**The biaxial strain in the (0001) plane at which Zn3TlAs2P (P-6m2) reaches a given in-plane stress**

The task here is to find the biaxial strain in the (0001) plane at which the in-plane stress of Zn3TlAs2P (P-6m2) comes to 0.41 GPa, within 0.10 GPa. We answer it by calculation with optB88-vdW in CP2K 2026.2. Only a discrete set of settings can be examined here, namely -1, -0.5, +0.5 and +1 %.

At -0.5 %, the starting point, the result is -0.59 GPa.

It helps here to recall that more stretching needs more tensile stress. The value obtained so far is too low, so the next run uses +1 %, on the side this indicates, and yields 0.82 GPa.

By a linear estimate from the two latest runs the target lies at about +0.56 %, so the next run is made at +0.5 %, the nearest setting available. It gives 0.45 GPa.

That is within the tolerance, and the search stops here.